Task: among 9 crystals of space group P6_3/mmc, locate one whose density of states near the Fermi level lies within 0.02 states/eV per atom of 0.24 states/eV per atom. Each candidate gets its own optB88-vdW calculation in CP2K. The structures come from an earlier relaxation with PBEsol, a different method from the one used here. We already have the mean atomic mass of each candidate, listed here:

| candidate | mean atomic mass (u) |
|---|---|
| Au2Si | 140.67 |
| Au2Pt | 196.34 |
| InAu2 | 169.59 |
| RuMoN2 | 56.26 |
| Au2Ge | 155.52 |
| AgAu2 | 167.27 |
| In | 114.82 |
| Ru3Re | 122.35 |
| GaRu3 | 93.23 |

Within crystals of space group P6_3/mmc, earlier results show that a higher mean atomic mass mostly means a lower density of states near the Fermi level. The search relies on this rule for these crystals only.

The calculation for RuMoN2, our first pick, gives 0.73 states/eV per atom. That is too high, so we move to a crystal with a higher mean atomic mass: In, at 114.82 u. It gives 0.45 states/eV per atom. A straight line through the last two results puts the target at a mean atomic mass of about 158.74 u. Of the candidates left, Au2Ge comes nearest (155.52 u) and gives 0.28 states/eV per atom. We fit a straight line to the last two results and find a mean atomic mass of about 165.10 u. Among the rest, AgAu2 (167.27 u) is nearest. It gives 0.25 states/eV per atom. This crystal fits 0.24 states/eV per atom, so the search closes after four runs.